# Finding the strain along [111] under uniaxial stress at which GaAs (zinc blende) reaches a target volume per atom

Which strain along [111] under uniaxial stress gives GaAs (zinc blende) a volume per atom of 24.338 Å³? We accept results within 0.020 Å³. The calculations use tblite with GFN1-xTB. We can only run the calculation at -1, 0, +1 and +2 %. No other settings are available.

We begin with 0 % and obtain 24.088 Å³. The last run gives a value that is too low. The next setting follows from the fact that stretching a crystal usually gives it more volume. It is +1 %, and it gives 24.217 Å³. The linear estimate from the last two runs is about +1.9 %. The closest setting we can use is +2 %. There the result is 24.349 Å³. This meets the target. The search is over after three runs.